Picking one of the crystals of space group P4mm that contain platinum by its mean nearest-neighbour distance

Which crystal should we pick? The candidates are 14 crystals of space group P4mm that contain platinum. The goal is a mean nearest-neighbour distance of 2.6597 Å, within 0.0100 Å. We compute the mean nearest-neighbour distance of each candidate separately, with PBE in VASP. We already know the mean atomic mass for every candidate. Here it is:

```json
[
  {"candidate": "NiPtSiGe", "mean atomic mass (u)": 88.6},
  {"candidate": "PtRuSiGe", "mean atomic mass (u)": 99.2},
  {"candidate": "Pd3PtSi4", "mean atomic mass (u)": 78.3},
  {"candidate": "MnPdPt2", "mean atomic mass (u)": 137.9},
  {"candidate": "AlAgPtIr", "mean atomic mass (u)": 130.5},
  {"candidate": "Al3CoPtRh", "mean atomic mass (u)": 73.0},
  {"candidate": "Al3CoNiPt", "mean atomic mass (u)": 65.6},
  {"candidate": "AlCoNiPt", "mean atomic mass (u)": 84.9},
  {"candidate": "Fe2CoNi2Pt5", "mean atomic mass (u)": 126.3},
  {"candidate": "MnFeCo3Pt3", "mean atomic mass (u)": 109.1},
  {"candidate": "Al3CoPtRu", "mean atomic mass (u)": 72.7},
  {"candidate": "CoNiPdPt", "mean atomic mass (u)": 104.8},
  {"candidate": "Cd3CoAgPt3", "mean atomic mass (u)": 136.2},
  {"candidate": "Hf2ZnPt", "mean atomic mass (u)": 154.4}
]
```

Among crystals of space group P4mm that contain platinum, a higher mean atomic mass mostly goes with a larger mean nearest-neighbour distance. This guides our choice.

Our first calculation is for Al3CoPtRu. It gives 2.5483 Å.

With the result below the target, the search moved to PtRuSiGe, whose mean atomic mass is higher at 99.2 u, and obtained 2.5718 Å.

Since the value is too low, a crystal with a higher mean atomic mass is chosen next. This is Fe2CoNi2Pt5, with 126.3 u, and it gives 2.6612 Å.

This crystal meets the target, 2.6597 Å, and we stop after three runs.